The aim is to find, among 12 films with (100) faces that contain tin, one with a work function of 4.57 eV, to within 0.04 eV. The work function is calculated with PBE in VASP, one candidate at a time. For each candidate, the mean nearest-neighbour distance from earlier calculations is as follows.

| candidate | crystal structure | film | mean nearest-neighbour distance (Å) |
|---|---|---|---|
| CuAu3Sn4(100) | C2/m | 11.0 Å | 2.691 |
| Ge4Sn3Pb(100) | – | 11 Å, Pb at the surface | 2.764 |
| Pd3Sn2Bi(100) | – | 9 Å, Bi at the surface | 2.717 |
| CoNi3Si3Sn(100) | – | 8 Å, Sn at the surface | 2.307 |
| CuAg2Sn(100) | Pmmn | 7.1 Å | 2.862 |
| Cu3Sn(100) | Pmmn | 6.5 Å | 2.634 |
| Sn3Se2O4(100) | – | 7 Å, Se at the surface | 2.195 |
| SnSiO4(100) | C2 | 10.0 Å | 1.740 |
| La2Co2SiSn(100) | – | 8 Å, Sn at the surface | 2.514 |
| LaPdRuSn2(100) | I-4m2 | 4.5 Å | 2.589 |
| AuSn2(100) | Pbca | 3.5 Å | 2.734 |
| PdSn(100) | – | 9 Å, Sn at the surface | 2.705 |

For films with (100) faces that contain tin, earlier data link a larger mean nearest-neighbour distance to a smaller work function in most cases, and this steers the selection.

1. The first candidate is PdSn(100), with a work function of 4.26 eV.
2. The last result is too low, so a crystal with a smaller mean nearest-neighbour distance comes next: LaPdRuSn2(100), at 2.589 Å. It gives 4.05 eV.
3. The result for LaPdRuSn2(100) moved away from the target, against the rule of thumb, so the mean nearest-neighbour distance is not all that counts. The search continues. As the value is below the target, CoNi3Si3Sn(100) is chosen next for its smaller mean nearest-neighbour distance of 2.307 Å. It yields 4.60 eV.

This crystal is the one sought, and the search ends.